Finding the strain along [0001] under uniaxial stress that gives Pt (hcp) the wanted volume per atom

Goal: a volume per atom of 15.02 Å³ for Pt (hcp), within 0.01 Å³, by tuning the strain along [0001] under uniaxial stress. Calculations: PBEsol in VASP. My runs have to be done at one of -1.5, -0.75, 0, +0.75 and +1.5 %.

At 0 % the result is 15.11 Å³. Result is too high. From physics, stretching a crystal usually gives it more volume. Next I ran -0.75 %, and it gave 15.07 Å³. A straight line through the last two runs reaches the target at about -1.69 %. The nearest setting available is -1.5 %, which gives 15.02 Å³. This is within tolerance, so the search ends after three runs.